# Selecting one of the crystals that contain lanthanum by its maximum zone-centre phonon frequency without LO shift

This memo covers a search through 8 crystals that contain lanthanum for a maximum zone-centre phonon frequency without LO shift of 185 cm⁻¹, with a tolerance of 10 cm⁻¹. I run PBEsol calculations in VASP 6.6.1 on one candidate at a time.

The candidates and their mean nearest-neighbour distances, taken from earlier calculations, are listed below.

| candidate | structure | mean nearest-neighbour distance (Å) |
|---|---|---|
| NaLaTe2 | R-3m | 3.209 |
| LaRu2As2 | I4/mmm | 2.591 |
| LaOs2Si2 | I4/mmm | 2.566 |
| La2TeS2 | I4/mmm | 2.951 |
| LaLuO3 | P6_3/mmc | 2.214 |
| Cs2LiLaCl6 | Fm-3m | 2.809 |
| La2Br3Cl3 | P-6 | 2.980 |
| K2LaLuTe4 | C2/m | 3.162 |

Earlier results for crystals that contain lanthanum show that those with a larger mean nearest-neighbour distance mostly have a lower maximum zone-centre phonon frequency without LO shift. This relation guides the choice among the candidates.

The first candidate is LaOs2Si2, with a maximum zone-centre phonon frequency without LO shift of 400 cm⁻¹.

Since the result is above the target, I picked a crystal with a larger mean nearest-neighbour distance: La2Br3Cl3, at 2.980 Å. It gives 231 cm⁻¹.

From the last two runs, a straight line reaches the target at a mean nearest-neighbour distance of about 3.093 Å. I took K2LaLuTe4 (3.162 Å), the nearest one left, and got 148 cm⁻¹.

Result: no match. Based on the results so far and the search rule, the crystal I am looking for should have a mean nearest-neighbour distance between 2.980 Å and 3.162 Å, but none of the untried candidates falls in that range. The closest was K2LaLuTe4, at 148 cm⁻¹. Total effort: three runs.